**Tuning the ionisation energy of SnO (Pmn2_1) by number of layers**

Target: an ionisation energy of 5.544 eV for SnO (Pmn2_1), within 0.020 eV. Variable: number of layers. Method: rVV10 in the unnamed code. Only the following settings are available: 1, 2, 3 and 4 layers.

Start at 2 layers. Result: 5.311 eV. The result is below the target. To find the direction, a second run is made at 4 layers. Result: 5.089 eV. The last step went the wrong way. The next run is at 1 layer, on the other side. It gives 5.557 eV. The target was 5.544 eV. This result is within the tolerance, so the search ends.